### MgZn3O4 (P3m1): finding the biaxial strain in the (0001) plane for a given volume per atom

We seek the biaxial strain in the (0001) plane at which MgZn3O4 (P3m1) has a volume per atom of 11.643 Å³ (tolerance 0.009 Å³). The volume per atom is calculated with PBEsol+D3, using SIESTA. The runs are restricted to -1, -0.5, 0, +0.5 and +1 %, and no other settings are available.

At 0 % the result is 11.699 Å³. So far the result is too high, and stretching a crystal usually gives it more volume. This points to -0.5 %, where we obtain 11.647 Å³. This is within the tolerance of the target, so the search ends here.